Searching crystals that contain tellurium for a target product of resistivity and mean free path

We look for a crystal among 16 crystals that contain tellurium whose product of resistivity and mean free path is 8.5 ×10⁻¹⁶ Ω m², to within 1.0 ×10⁻¹⁶ Ω m². Each candidate is calculated separately with PBEsol, using the unnamed code.

The table below lists the Fermi velocity of each candidate, known from earlier calculations.

<table>
<tr><th>candidate</th><th>structure</th><th>mean Fermi velocity (×10⁵ m/s)</th></tr>
<tr><td>InTe</td><td>rock salt</td><td>10.1</td></tr>
<tr><td>PdTeSe</td><td>P3m1</td><td>5.9</td></tr>
<tr><td>LaTe</td><td>rock salt</td><td>6.4</td></tr>
<tr><td>NbTe2</td><td>CdI2 type</td><td>4.5</td></tr>
<tr><td>RhTe</td><td>NiAs type</td><td>5.7</td></tr>
<tr><td>YTe</td><td>WC type</td><td>2.7</td></tr>
<tr><td>PtTe</td><td>NiAs type</td><td>6.7</td></tr>
<tr><td>AsTe2</td><td>CdI2 type</td><td>9.9</td></tr>
<tr><td>PtTe2</td><td>CdI2 type</td><td>5.8</td></tr>
<tr><td>PtTe</td><td>WC type</td><td>5.2</td></tr>
<tr><td>LiTiTe2</td><td>P-3m1</td><td>3.1</td></tr>
<tr><td>Sc2TeSe</td><td>R-3m</td><td>3.4</td></tr>
<tr><td>Sc2GeTe</td><td>R-3m</td><td>5.9</td></tr>
<tr><td>Sc2AsTe</td><td>R-3m</td><td>4.9</td></tr>
<tr><td>InAuTe2</td><td>R3m</td><td>4.5</td></tr>
<tr><td>GaTe</td><td>rock salt</td><td>11.8</td></tr>
</table>

Previous results for crystals that contain tellurium suggest a rule we can use here: a higher Fermi velocity mostly comes with a smaller product of resistivity and mean free path. We pick candidates accordingly.

Run 1: AsTe2, which gives 7.2 ×10⁻¹⁶ Ω m². Since we are below the target, we move to a lower Fermi velocity. PtTe (NiAs type), at 6.7 ×10⁵ m/s, gives 8.2 ×10⁻¹⁶ Ω m². This crystal is therefore the one we were looking for, and the search ends after two runs.